Target: a density of 1.522 g/cm³ for KF (rock salt), within 0.050 g/cm³. Setting varied: share of F replaced by H. Method: PBEsol in Quantum ESPRESSO. For this question, the choice is limited to 0, 25, 50, 75 and 100 %, since those are the only settings at which runs are possible.

We start at 0 %. This gives 2.604 g/cm³. Starting from an extreme setting, the first result was too high. Settings on that side are exhausted by definition, so we move inward to 25 %. The result there is 2.344 g/cm³. We moved toward the target but did not reach it, so we continue to 75 %. The result is 1.806 g/cm³. Since the last step moved toward the target without reaching it, we go further, to 100 %, and obtain 1.538 g/cm³. This is acceptably close to the target of 1.522 g/cm³, so the search is complete.